Among 11 crystals of space group Ama2 that contain oxygen, one with a formation energy of −1.751 eV/atom, within 0.090 eV/atom, is wanted. Calculations with PBEsol in VASP 6.6.1 treat one candidate at a time.

For each candidate, the volume per atom is already known from previous calculations. The table below shows these values.

| candidate | volume per atom (Å³) |
|---|---|
| GaCd2AgO4 | 14.8 |
| Ga2PbO4 | 15.1 |
| La2YNbO7 | 14.0 |
| CaCO3 | 12.2 |
| In2PbO4 | 18.2 |
| SrTaNO2 | 13.0 |
| Fe2PbO4 | 15.4 |
| SiO2 | 15.5 |
| Lu2ScTaO7 | 12.2 |
| Al2PbO4 | 14.2 |
| Ga2SnO4 | 14.8 |

For crystals of space group Ama2 that contain oxygen, previous results link the two properties. A larger volume per atom usually comes with a higher formation energy. This guides the choice.

1. Starting with CaCO3, we obtain −2.316 eV/atom.
2. Too low a result points to a crystal with a larger volume per atom. The choice is SrTaNO2, with 13.0 Å³. It yields −2.526 eV/atom.
3. With SrTaNO2, the search moves away from the target. The volume per atom clearly does not account for everything. We proceed nonetheless. The next candidate, Ga2SnO4, has a larger volume per atom of 14.8 Å³, since the last result was too low. It gives −1.737 eV/atom.

This value is close enough to the target of −1.751 eV/atom. The search among the crystals ends here.